## Setting the share of Ga replaced by Al to match a wanted lattice parameter c for GaN (P4_2/mnm)

We want to find the share of Ga replaced by Al at which GaN (P4_2/mnm) has a lattice parameter c of 3.1472 Å, give or take 0.0040 Å. The runs use PBEsol in the unnamed plane-wave code. Calculations are possible at 0, 25, 50, 75 and 100 %, and at no other settings.

At 100 %, the first calculation comes out at 3.1090 Å.

With the first run at the end of the range already too low, every remaining candidate lies on one side. The workflow picks 50 % and obtains 3.1478 Å.

That is close enough to 3.1472 Å, and the search ends after two runs.

An interpolation between the calculated points puts exactly 3.1472 Å at around 50.8 %.